We have 11 crystals that contain nitrogen and want one whose density is 6.480 g/cm³, plus or minus 0.100 g/cm³. One candidate at a time, we calculate it with PBEsol+D3 in SIESTA. The table gives the mean atomic mass for each candidate, which we have already.

```
candidate,structure,mean atomic mass (u)
Ga3P2N,Cc,48
La2AsN,P4/mmm,92
AlN,WC type,20
Ga3AlN4,P3m1,37
Si4GeSnN8,Pm,30
AlBN2,P-4m2,16
InN,wurtzite,64
ZnSiN2,Pna2_1,30
AlIn2N3,P3m1,50
SiGe3Sn2N8,Pm,43
MgGa2GeN4,Pmm2,37
```

For crystals that contain nitrogen, the mean atomic mass and the density have mostly risen together in earlier results: a higher mean atomic mass, a higher density. That tells us where to look next.

1. We start with Si4GeSnN8, and its density comes out at 4.213 g/cm³.
2. Since that's too low, we look for a higher mean atomic mass. For La2AsN the mean atomic mass is 92 u, and the result is 6.506 g/cm³.

So this crystal is the match, and the search ends after two runs.